Finding the pressure at which ScAl2GaN4 (P-42m) reaches a target minimum direct gap

At which pressure does the minimum direct gap of ScAl2GaN4 (P-42m) reach 3.57 eV, within 0.01 eV? We answer this with PBEsol calculations in VASP 6.6.1. Keep in mind that runs exist for 0, 5, 10 and 15 GPa only.

Starting at 0 GPa, we obtain 3.35 eV.
Our first run sat at the end of the range of settings, and its value came out too low. Only settings on one side remain, so we try 10 GPa next, which gives 3.57 eV.
We are within the tolerance now, so the search stops here after two runs.